The goal is an in-plane stress of 6.579 GPa for Ru4SiGe3 (R3), with a tolerance of 0.800 GPa, and the setting we vary is the biaxial strain in the (0001) plane. Each run is a PET-OMat-S+D3(BJ) calculation in UPET. Runs exist for -2, -1, +1 and +2 %. Those are the only settings we can pick from.

So first we try -2 %. That gives -8.101 GPa. The current value is too low. It is known that more stretching needs more tensile stress. Following that, the next setting is -1 %, with a result of -3.989 GPa. A linear estimate from the last two points puts the target near +1.6 %. So we go to +2 %, the closest available setting, and get 6.983 GPa. That is within the tolerance, so the search ends here, after three runs.